For Ga3AlN4 (Cm), we looked for the biaxial strain in the (100) plane at which the minimum direct gap was 2.128 eV, give or take 0.020 eV. We ran LDA in CP2K 2026.2 at one setting after another. We could only run calculations at 0, +1, +2 and +3 %, so we limited the search to these settings.

The first run, at +2 %, gave 2.269 eV. That was too high. To learn which way the value changed, we ran a second calculation at 0 %, which gave 2.517 eV. The last two runs defined a straight line, which met the target at about +3.1 %. We chose +3 % as the nearest setting, and it gave 2.114 eV. This was within the tolerance, so the search stopped here.